The aim here is to find the biaxial strain in the (001) plane at which the volume per atom of Al2Cu (C2/m) reaches 14.768 Å³, within 0.010 Å³. Calculations with PBE in VASP provide the answer. Runs are available at -1, -0.5, 0, +0.5 and +1 % and at no other settings.

A first calculation at 0 % yields 14.647 Å³. So far the result is too low. Physics offers a guide here: stretching a crystal usually gives it more volume. Following that hint, the next run uses +1 % and yields 14.767 Å³. This is within the tolerance of the target value, so no further runs are needed.